For GeO2 (rutile), the biaxial strain in the (100) plane giving a minimum direct gap of 3.73 eV (within 0.04 eV) is determined by a series of HSE03 runs in VASP. The geometries were taken from an earlier relaxation with PBEsol. Calculations are available for -3.6, -2.4, -1.2 and 0 % only.

Starting at 0 %, a value of 3.19 eV is obtained.

A value that is too low was obtained in the first run, which used the extreme setting. Only one side is therefore left, and -2.4 % is run next, giving 3.73 eV.

The target of 3.73 eV is met within the tolerance, and the search is stopped.